Which of 13 crystals of three elements has a formation energy of -0.53 eV/atom, within 0.10 eV/atom? Candidates were calculated one at a time with SCAN+rVV10 in VASP. Earlier calculations had already given the mean nearest-neighbour distance of every candidate. These values are listed below.

```
candidate  structure  mean nearest-neighbour distance (Å)
Cd4Te3S        P-43m                                 2.67
Al6C3N2         R-3m                                 1.89
HgSnS2          P3m1                                 2.81
CdSnSe2       P4/mmm                                 2.91
TiNiSi         P-62m                                 2.40
Ga3AsP2        I-4m2                                 2.38
In2BiSb        P-4m2                                 2.85
ZrTiS6            Pm                                 2.29
Ga3InAs4       P-43m                                 2.48
Ba4CaO5         I4/m                                 2.56
YGaO3           R-3c                                 2.01
CdSiAs2        I-42d                                 2.43
Hg2TeSe        I-42d                                 2.70
```

For crystals of three elements, a larger mean nearest-neighbour distance had mostly gone with a higher formation energy in earlier results, and this was used to decide which candidate to try. The first candidate was HgSnS2, with a formation energy of -0.33 eV/atom. Too high, so the search moved to a smaller mean nearest-neighbour distance, choosing Cd4Te3S at 2.67 Å. It gave -0.50 eV/atom. This was the crystal that was sought, and the search stopped after two runs.